We searched 8 crystals of space group P4/mbm for one with a density of states near the Fermi level of 0.345 states/eV per atom, within 0.010 states/eV per atom, calculating the density of states near the Fermi level of each candidate in turn with PBEsol in SIESTA.

The table below gives the volume per atom for each candidate, taken from calculations made earlier.

| candidate | volume per atom (Å³) |
|---|---|
| TiNb2Si2 | 15.4 |
| Lu2Pd2Si | 18.9 |
| Zr2TaSi2 | 17.3 |
| Zr2WSi2 | 16.8 |
| Lu2Pd2Pb | 20.9 |
| Lu2Pd2Sn | 20.3 |
| TiTa2Si2 | 15.2 |
| La2CdRh2 | 22.6 |

We used a trend seen in earlier results for crystals of space group P4/mbm: a larger volume per atom mostly went with a higher density of states near the Fermi level.

We started with Lu2Pd2Si, which gave 0.479 states/eV per atom. That was too high, so a crystal with a smaller volume per atom came next: Zr2WSi2, whose volume per atom was 16.8 Å³. It gave 0.338 states/eV per atom. This was the crystal in question, found after two runs.